Which of 11 crystals of three elements has a density of 7.7 g/cm³, give or take 0.2 g/cm³? To answer this, we calculate the density of one candidate after another, using PBE in the unnamed plane-wave code. To guide the choice, the table below lists the mean atomic mass of each candidate, which is already known.

| candidate | structure | mean atomic mass (u) |
|---|---|---|
| Sn3Bi2O3 | P-3m1 | 102.76 |
| MgZrC | P4/mmm | 42.51 |
| LaY4F | P4/mmm | 85.59 |
| BaTlBr3 | cubic perovskite | 116.28 |
| Al2B2As | P4/mmm | 30.10 |
| AlB2P3 | P6_3mc | 23.59 |
| Ga4As3N | I4/mmm | 64.71 |
| Pd3PbC | Pm-3m | 107.69 |
| Ni2CuO3 | I4/mmm | 38.15 |
| Ta2SiO3 | R3m | 73.00 |
| Zn2Cd3O5 | C2 | 54.80 |

For crystals of three elements, earlier results suggest that a higher mean atomic mass mostly goes with a higher density. This trend helps us decide which candidate to try next.

We start with Al2B2As, whose density comes out as 3.4 g/cm³. That falls short of the target, so we move to LaY4F, which has a higher mean atomic mass of 85.59 u. The calculation gives 3.7 g/cm³. Because the value is below the target, we look for a higher mean atomic mass and take Pd3PbC (107.69 u). Its result is 11.4 g/cm³. A straight line through the last two results puts the target at a mean atomic mass of about 97.07 u. Of the candidates left, Sn3Bi2O3 is closest, at 102.76 u. It gives 7.8 g/cm³. This matches the target of 7.7 g/cm³, so the search stops after four runs.